Finding the biaxial strain in the (0001) plane that gives AlGa5N6 (P3m1) a chosen volume per atom

At which biaxial strain in the (0001) plane does the volume per atom of AlGa5N6 (P3m1) come to 11.43 Å³, within 0.04 Å³? We determine this with PBEsol in VASP. The available settings are -2.4, -1.2, 0, +1.2 and +2.4 %, and no others.

At 0 %, the first run yields 11.21 Å³. So far the result is too low, and stretching a crystal usually gives it more volume. The search therefore continues with +2.4 % and obtains 11.62 Å³. Drawing a straight line through the last two results, we expect the target at about +1.3 %. The nearest setting, +1.2 %, yields 11.42 Å³. The result of 11.42 Å³ at +1.2 % satisfies the target, and we end the search after three runs.

The table below lists every run described above in the order in which it was made.

\begin{tabular}{lr}
\hline
strain (\%) & volume per atom (Å³) \\
\hline
0 & 11.21 \\
2.4 & 11.62 \\
1.2 & 11.42 \\
\hline
\end{tabular}